Screening crystals of three elements for a desired minimum direct gap

The question considered here is which of 12 crystals of three elements reaches a minimum direct gap of 5.768 eV to within 0.200 eV. Calculations in VASP with LAK address it, candidate by candidate. Earlier calculations provide the mean nearest-neighbour distance for every candidate. These values are collected below.

```
candidate         structure  mean nearest-neighbour distance (Å)
YAlN2                  P3m1                                1.987
Zn2SeO                P-4m2                                2.207
Al5Sb3As2             I-4m2                                2.597
GeSiC2                P-4m2                                1.927
Zn2TeSe                P3m1                                2.546
CsSnF3                  R3c                                2.287
InBP2                 P-4m2                                2.203
MgAl2O4                 R3m                                1.867
KMgF3      cubic perovskite                                2.145
Ga4InP5               I-4m2                                2.414
InAlN2                P-6m2                                2.071
Cd2TeSe                P3m1                                2.758
```

The choice of candidates draws on earlier results for crystals of three elements, which indicate that a larger mean nearest-neighbour distance mostly goes together with a smaller minimum direct gap. The search begins with CsSnF3, for which the calculation gives 4.019 eV. To raise the result, a candidate with a smaller mean nearest-neighbour distance is selected, namely InAlN2 (2.071 Å). It yields 2.000 eV. Against the expected tendency, InAlN2 takes the value further from the target. Evidently, the mean nearest-neighbour distance does not determine the outcome on its own. Since the result falls short of the target, the next candidate is chosen with a smaller mean nearest-neighbour distance. This is MgAl2O4, with a mean nearest-neighbour distance of 1.867 Å, and its calculation yields 5.696 eV. The result matches the target of 5.768 eV within the tolerance, so this crystal is identified as the one sought.